At which pressure does the lattice parameter c of Zn4TeSe2S (Pmm2) come to 5.6880 Å, to within 0.0050 Å? Calculations with Stillinger-Weber in LAMMPS 22 Jul 2025 are used to answer this. Calculations are available only at the following settings: 0, 1, 2 and 4 GPa.

At 0 GPa, the initial calculation yields 5.7414 Å. So far the result is too high. It is known that pressure usually shortens the lattice parameters. The search therefore moves to 1 GPa, which yields 5.7140 Å. From the last two runs, a linear estimate puts the target at about 1.9 GPa. Of the settings available, 2 GPa lies closest, and there the result is 5.6874 Å. This value meets the target of 5.6880 Å within the tolerance, which concludes the search.